# Biaxial strain in the (0001) plane as a control on the density of MnO (R-3m)

The study seeks the biaxial strain in the (0001) plane at which MnO (R-3m) has a density of 5.710 g/cm³, within 0.009 g/cm³. We run PBEsol in Quantum ESPRESSO to find it. Runs are available at -3.6, -2.4, -1.2 and 0 % and at no other setting.

A first calculation at 0 % gives 5.657 g/cm³.
It is known that stretching a crystal usually lowers its density. As the present result is too low, the search continues with -1.2 % and finds 5.716 g/cm³.
The result lies within the tolerance, which ends the search after two runs.